### A target mean nearest-neighbour distance among crystals of space group Pmm2 that contain carbon

The aim is to find, among 10 crystals of space group Pmm2 that contain carbon, one with a mean nearest-neighbour distance of 2.18 Å to within 0.01 Å. Each candidate was calculated in turn with PBE in GPAW 26.7.0. The candidates with their known mean atomic mass:

| candidate | mean atomic mass (u) |
|---|---|
| TaCrCN | 64.7 |
| GeSnPbC | 102.6 |
| Cu6B2C3O3 | 34.8 |
| HfSiSnC | 84.3 |
| Ta2SiC | 100.5 |
| SnGeSiC | 57.9 |
| TaMoCN | 75.7 |
| TaWCN | 97.7 |
| HfTaSnC | 122.5 |
| Hf2SiC | 99.3 |

The choice is guided by earlier results for crystals of space group Pmm2 that contain carbon: in these, a higher mean atomic mass usually comes with a larger mean nearest-neighbour distance.

Starting with Cu6B2C3O3, we obtain 1.72 Å. That is too low, so next is a crystal with a higher mean atomic mass: TaWCN, at 97.7 u. It gives 2.20 Å. Too high. A lower mean atomic mass should help, so HfSiSnC (84.3 u) comes next, giving 2.18 Å. That identifies the crystal sought, and no further candidates are needed.